This entry seeks, among 9 crystals of space group I4/mmm that contain oxygen, one with an electronic permittivity of 5.9, within 0.1. The electronic permittivity is calculated for one candidate at a time with PBEsol in VASP 6.6.1. The table lists the minimum direct gap for each candidate, known from earlier calculations.

```
candidate   minimum direct gap (eV)
TiPb2O4                       1.377
K2SrTa2O7                     2.444
Mg4ZnO5                       3.606
Sr2SnO4                       3.187
Ca2ZrO4                       3.329
Sr2SiO4                       4.534
Sr2PbO4                       1.804
K2HgO2                        2.189
BaLi2Ta2O7                    2.478
```

Within crystals of space group I4/mmm that contain oxygen, earlier results link a larger minimum direct gap to a lower electronic permittivity in most cases, which guides the choice of candidates. The first candidate is K2HgO2, with an electronic permittivity of 3.2. Since the result falls short of the target, TiPb2O4 follows, its minimum direct gap being smaller at 1.377 eV. The result is 8.6. The last two points, taken on a straight line, suggest a minimum direct gap of about 1.783 eV. The best remaining match is Sr2PbO4, with 1.804 eV, and its result is 4.7. For a target of 5.9, the results and the search rule narrow the minimum direct gap to the range from 1.377 eV to 1.804 eV. No remaining candidate lies in that range. The nearest value found belongs to Sr2PbO4: 4.7.